Which of 12 crystals of space group R3m has a mean nearest-neighbour distance of 2.1589 Å, within 0.0200 Å? We calculate the mean nearest-neighbour distance for one candidate at a time with r2SCAN in VASP 6.6.1. The candidates and their known mean atomic mass are as follows.

| candidate | mean atomic mass (u) |
|---|---|
| ZnInSbTe | 107 |
| Al2BiAs | 84 |
| Ti4TaC2N3 | 44 |
| HfTa2Nb2Ge5 | 109 |
| MgZnCd2O4 | 47 |
| Lu2O3 | 80 |
| Na2Hf3Cl8 | 67 |
| AlBiAsP | 85 |
| GaBSbAs | 69 |
| Y2Sc2InN5 | 45 |
| GaInCuO4 | 45 |
| CaZnIN | 62 |

Earlier results for crystals of space group R3m show that those with a higher mean atomic mass mostly have a larger mean nearest-neighbour distance, which helps guide the choice here.

Our first calculation, for Y2Sc2InN5, yields 2.3264 Å.

That is too high, so we turn to a crystal with a lower mean atomic mass: Ti4TaC2N3, whose mean atomic mass is 44 u. It gives 2.1398 Å.

This is the crystal we were looking for, so the search stops here.